The task is to find which of 13 crystals of space group Cmm2 that contain oxygen has a formation energy of -3.713 eV/atom, within 0.080 eV/atom. The formation energy is calculated for one candidate at a time with LDA in VASP 6.6.1.

Values of volume per atom for each candidate, from earlier calculations, are listed below.

| candidate | volume per atom (Å³) |
|---|---|
| Hf2VIrO8 | 11.009 |
| Hf2NbIrO8 | 11.584 |
| TaNbMo2O8 | 11.096 |
| ScHf2NbO8 | 11.805 |
| TaNb2WO8 | 11.490 |
| LuHf2NbO8 | 12.232 |
| TiIrRu2O8 | 10.230 |
| NbIrRu2O8 | 10.561 |
| IrRu2MoO8 | 10.404 |
| Hf2NbVO8 | 11.344 |
| Hf2TaIrO8 | 11.611 |
| TaIr2WO8 | 10.994 |
| HfGeSn2O8 | 11.285 |

For crystals of space group Cmm2 that contain oxygen, earlier results indicate that a larger volume per atom mostly goes with a lower formation energy. The next candidate is chosen on this basis.

The first candidate is Hf2NbVO8. Its formation energy comes out as -3.375 eV/atom.

The result exceeds the target. The next candidate has a larger volume per atom: Hf2NbIrO8 (11.584 Å³), which gives -3.004 eV/atom.

Contrary to expectation, Hf2NbIrO8 lies further from the target. Factors other than the volume per atom evidently matter, and the search goes on. Since the value is above the target, LuHf2NbO8 is chosen next for its larger volume per atom of 12.232 Å³. It yields -3.688 eV/atom.

This is the required crystal. The search is complete after three runs.